## Selecting from crystals of two elements by linear thermal expansion coefficient at 300 K

Among 10 crystals of two elements, one with a linear thermal expansion coefficient at 300 K of 43 ×10⁻⁶/K, within 1 ×10⁻⁶/K, is sought. Candidates are calculated one at a time with PBEsol in VASP. The following table gives, for each candidate, the shear modulus obtained in earlier calculations.

| candidate | shear modulus (GPa) |
|---|---|
| Ca2Ge (antifluorite) | 24.86 |
| TiS (WC type) | 112.21 |
| V2In (I4/mmm) | 90.83 |
| SiS2 (I-42d) | 19.40 |
| CoB (Pnma) | 163.72 |
| Pd3Pb (Cu3Au type) | 55.46 |
| LiBr (rock salt) | 19.13 |
| HfS2 (P2_1/c) | 44.41 |
| CaSi (Cmcm) | 40.94 |
| CoBi (NiAs type) | 60.31 |

Earlier results for crystals of two elements show that those with a higher shear modulus mostly have a smaller linear thermal expansion coefficient at 300 K. The choice of candidate follows this rule.

The search starts with CoB, which gives 7 ×10⁻⁶/K. This result is too low, so a crystal with a lower shear modulus is taken next: SiS2, with a shear modulus of 19.40 GPa. It gives 10 ×10⁻⁶/K. Since the result is too low, LiBr is taken next, with its lower shear modulus of 19.13 GPa. It gives 43 ×10⁻⁶/K. This is the crystal in question, and no further candidates need be examined.